### Adjustment of the density of GaBP2 (R3m) by variation of the biaxial strain in the (0001) plane

Sought is the biaxial strain in the (0001) plane at which GaBP2 (R3m) has a density of 4.075 g/cm³ (within 0.010 g/cm³). Calculations with PET-OMat-S+D3(BJ) in UPET are used for this. Runs may be carried out at -4.5, -3, -1.5 and 0 %, and at no other settings.

First, -3 % is tried. This gives 3.990 g/cm³.

It is known that stretching a crystal usually lowers its density. With the current value too low, the search was therefore moved to -4.5 %, which gave 4.073 g/cm³. Since the tolerance is satisfied, the search stops at this point, after two runs.